Candidates from a set of 15 crystals of space group Pm that contain germanium are calculated in turn, with PET-OMat-S in UPET, until one has a Debye temperature within 9.00 K of 250.97 K. Known values of mean atomic mass for the candidates are listed below.

| candidate | mean atomic mass (u) |
|---|---|
| Co3W3Si2GeSn | 97.58 |
| Si2GeSn3N8 | 42.64 |
| Ni3RuSi3Ge | 54.25 |
| Pd3Pt3Si2Ge | 114.81 |
| Ni3Pt5Si6Ge2 | 91.58 |
| Pt2Ir2SiGe3 | 127.57 |
| PdPt3Ge4 | 122.77 |
| Ni2PdRuGe4 | 76.92 |
| NiPdIr2Ge4 | 105.01 |
| V2Pd2Si3Ge | 58.95 |
| Ni2PtRuSi2Ge2 | 76.87 |
| PdPt3Si2Ge2 | 111.64 |
| Ni2Pd2Si3Ge | 60.89 |
| ZrTi3Si2Ge2 | 54.53 |
| ZrTi3Si3Ge | 48.96 |

Earlier results for crystals of space group Pm that contain germanium show that those with a higher mean atomic mass mostly have a lower Debye temperature. This guides the choice.

1. The calculation for Ni2PtRuSi2Ge2, the first candidate, yields 344.12 K.
2. Since the value is too high, the search moves to a higher mean atomic mass. NiPdIr2Ge4, with 105.01 u, gives 306.86 K.
3. A value above the target calls for a higher mean atomic mass. The choice is PdPt3Ge4, whose mean atomic mass is 122.77 u, and its result is 253.46 K.

The result matches the target of 250.97 K within the tolerance. This crystal is the one looked for.